Which of 16 crystals of three elements has a mean nearest-neighbour distance of 2.71 Å within 0.03 Å? The mean nearest-neighbour distance is calculated with RPBE in GPAW 26.7.0, one candidate at a time. Each candidate's mean atomic mass, already known, is listed in the table.

| candidate | structure | mean atomic mass (u) |
|---|---|---|
| MgZnTe2 | P-4m2 | 86.2 |
| GeSnO4 | Cmmm | 42.6 |
| MnHgS2 | P-4m2 | 79.9 |
| AlGaNi2 | P4/mmm | 53.5 |
| GaAlP2 | P3m1 | 39.7 |
| InBAs2 | P3m1 | 68.9 |
| Si2GeSn | R3m | 61.9 |
| Al2AsP | P-4m2 | 40.0 |
| TiInAs2 | P3m1 | 78.1 |
| HfSiC2 | P3m1 | 57.6 |
| GaAlN2 | Pmn2_1 | 31.2 |
| Zr3Te2S | R32 | 93.5 |
| Ga2InN3 | Imm2 | 49.4 |
| LaRu2P2 | I4/mmm | 80.6 |
| LaPd2As2 | I4/mmm | 100.3 |
| TiTa2C3 | I4/mmm | 74.3 |

The choice uses the trend found earlier for crystals of three elements: a higher mean atomic mass mostly comes with a larger mean nearest-neighbour distance.

1. For the first candidate, TiTa2C3, the mean nearest-neighbour distance is 2.19 Å.
2. Since the result is too low, we turn to a higher mean atomic mass and take LaPd2As2 (100.3 u). It gives 2.73 Å.

This crystal matches the target of 2.71 Å within tolerance and is the one sought, found after two runs.